### The biaxial strain in the (111) plane at which BAs (zinc blende) reaches the density I was after

For BAs (zinc blende), I searched for the biaxial strain in the (111) plane that sets its density to 5.270 g/cm³, within 0.020 g/cm³, using PET-OMAD-S in UPET. The settings available to me were limited to -2.4, -1.2, 0, +1.2 and +2.4 %.

My first run, at 0 %, gives 5.221 g/cm³.

So far the value was too low. It is well established that stretching a crystal usually lowers its density, so the next setting to try was -2.4 %, and it gave 5.435 g/cm³.

The target falls somewhere between -2.4 % and 0 %. At -1.2 %, between the two, I get 5.327 g/cm³.

Neither -1.2 % nor 0 % comes close enough, even though these neighbouring settings bracket the target of 5.270 g/cm³. Of the two, 0 % gets nearer, with 5.221 g/cm³. Drawing a straight line between their results, I estimate the target would be reached at about -0.6 %.

For completeness, here are all the runs described above, in the order I made them.

```
strain (%)  density (g/cm³)
0                     5.221
-2.4                  5.435
-1.2                  5.327
```